Of 10 crystals of space group P-43m that contain antimony, the aim was to identify one with a bulk modulus of 52.4 GPa, to within 5.0 GPa. The bulk modulus was obtained with PBEsol in VASP, candidate by candidate. For each candidate, the formation energy from earlier calculations is collected in the table below.

| candidate | formation energy (eV/atom) |
|---|---|
| Mg4Ag3PdSb4 | −0.365 |
| Nb4Fe3RuSb4 | −0.404 |
| Mg4Cu4Sn3Sb | −0.232 |
| Nb4Fe4Sb3As | −0.440 |
| AlGa3Sb4 | −0.116 |
| Mg4Ni3AgSb4 | −0.386 |
| YSc3Pt4Sb4 | −1.193 |
| Mg4Ag4Bi3Sb | −0.174 |
| Li4Zn4SbP3 | −0.463 |
| Ta3NbRu4Sb4 | −0.376 |

Earlier results for crystals of space group P-43m that contain antimony showed that those with a higher formation energy mostly had a lower bulk modulus, and this guided the choice of candidates.

1. The calculation for Nb4Fe4Sb3As, the first candidate, gave 188.4 GPa.
2. The result was too high. A candidate with a higher formation energy was therefore chosen, AlGa3Sb4 at −0.116 eV/atom, and it gave 52.9 GPa.

It was thus the crystal the search had aimed at, and no further candidates were examined.